This section describes a search among 9 crystals of space group P3m1 that contain selenium for an elastic constant C33 of 83.4 GPa, with a tolerance of 2.0 GPa. Calculations are performed with PBE in VASP, one candidate at a time.

For each candidate, the volume per atom obtained in earlier calculations is shown below.

| candidate | volume per atom (Å³) |
|---|---|
| ZnCd2HgSe4 | 28.49 |
| ZnCd2SeS2 | 25.25 |
| ZnHgTeSe | 30.06 |
| Cd3TeSeS | 30.56 |
| Hg3TeSeS | 31.48 |
| Zn3TeSeS | 24.32 |
| MgHgTeSe | 31.92 |
| Zn2Cd2SeS3 | 23.96 |
| Mg3Te2Se | 31.80 |

For crystals of space group P3m1 that contain selenium, it is known from earlier results that a larger volume per atom is mostly accompanied by a lower elastic constant C33. This trend is used to select the next candidate.

The first candidate is Zn3TeSeS, for which an elastic constant C33 of 104.6 GPa is obtained.

A larger volume per atom is sought in the next candidate because the last result lies above the target. This leads to ZnCd2HgSe4, with 28.49 Å³, which gives 83.4 GPa.

The target is thereby met within the tolerance, and this crystal is taken as the one looked for.